## Determination of the biaxial strain in the (0001) plane at which Ga4TeSeS2 (P3m1) attains a target volume per atom

The question addressed was at which biaxial strain in the (0001) plane the volume per atom of Ga4TeSeS2 (P3m1) attains 23.129 Å³, within 0.060 Å³. It was answered by PBE+D3(BJ) calculations performed with VASP. Runs are available at -3, -2, -1 and 0 % only.

The first run, at 0 %, gave 24.253 Å³. A value that is too high has been obtained up to this point. Since stretching a crystal usually gives it more volume, the setting -2 % is selected next, and the result is 23.512 Å³. The last two results, joined by a straight line, place the target at about -3.0 %. At -3 %, the nearest setting available, 23.148 Å³ was obtained. The target of 23.129 Å³ is thus met within the tolerance, and the search is ended after three runs.